### Finding the pressure that gives Bi2TeO6 (Cmce) the wanted extinction coefficient at 193 nm

We look for the pressure that gives Bi2TeO6 (Cmce) an extinction coefficient at 193 nm of 0.652, within 0.020, using r2SCAN (shifted to the DD-r2SCANH gap) calculations in VASP. The settings that can be run are 0, 3, 6 and 9 GPa, and nothing in between.

We start at 9 GPa and obtain 0.522. Since the starting setting was an extreme one and its result came out too low, the search can only move in one direction. Trying 3 GPa gives 0.649. Since this is within the tolerance, no further runs are needed. In total the search took two runs.